Among 8 crystals that contain niobium, one with a minimum direct gap of 1.215 eV within 0.070 eV is sought. G0W0@LDA calculations in ABINIT treat one candidate at a time. Before these calculations, all structures had been relaxed with PBE.

Known values of mean atomic mass for all candidates:

| candidate | structure | mean atomic mass (u) |
|---|---|---|
| LiNbO3 | cubic perovskite | 29.57 |
| LiNbO3 | R3m | 29.57 |
| KNbSe3 | R3m | 73.78 |
| KNbO3 | P4mm | 36.00 |
| NbAlO4 | P-4m2 | 30.65 |
| YNbO4 | P-4m2 | 40.97 |
| ScNbO4 | P-4m2 | 33.64 |
| KNbO3 | R3m | 36.00 |

Earlier results for crystals that contain niobium show that those with a higher mean atomic mass mostly have a smaller minimum direct gap. This trend guides the choice of candidates, and it applies only to crystals that contain niobium.

Starting with LiNbO3 (R3m), the calculated minimum direct gap is 5.521 eV. Above target, so a higher mean atomic mass is needed. KNbSe3, at 73.78 u, gives 1.259 eV. The value lies within the tolerance, so this crystal is the answer to the search.